Task: among 14 crystals that contain silver, find one with a Fermi velocity of 4.3 ×10⁵ m/s, within 0.3 ×10⁵ m/s. The Fermi velocity is calculated one candidate at a time with PBE in GPAW 26.7.0. All crystals were relaxed with PBEsol first. Each candidate comes with a known mean atomic mass, as follows:

| candidate | mean atomic mass (u) |
|---|---|
| NiAg2Sn (Heusler) | 98.3 |
| AgPt (R-3m) | 151.5 |
| CoAg (WC type) | 83.4 |
| AgAu2Ge (P-6m2) | 143.6 |
| InAgAu2 (P-6m2) | 154.2 |
| CoCuAg2 (P4mm) | 84.6 |
| AgMo3 (P4/mmm) | 98.9 |
| Cu2AgPt (C2/m) | 107.5 |
| Cu2AgIr (C2/m) | 106.8 |
| Ag2Au (I4/mmm) | 137.6 |
| GaAgSeO (R3m) | 68.1 |
| Mg2AgPt (P4/mmm) | 87.9 |
| InAg (R-3m) | 111.3 |
| AgW3 (R-3m) | 164.8 |

Among crystals that contain silver, those with a higher mean atomic mass mostly have a higher Fermi velocity, according to earlier results. The choice follows that. The first candidate is AgW3. Its Fermi velocity comes out as 4.7 ×10⁵ m/s. To bring the value down, the next candidate has a lower mean atomic mass: AgPt (151.5 u). It returns 8.5 ×10⁵ m/s. The result for AgPt moved away from the target, against the rule of thumb. Mean atomic mass is not all that counts. To bring the value down, the next candidate has a lower mean atomic mass: InAg (111.3 u). It returns 11.8 ×10⁵ m/s. The rule of thumb fails for InAg, whose result drifted from the target. More than mean atomic mass is at work. To bring the value down, the next candidate has a lower mean atomic mass: GaAgSeO (68.1 u). It returns 4.3 ×10⁵ m/s. That matches 4.3 ×10⁵ m/s within the tolerance, so this is the crystal.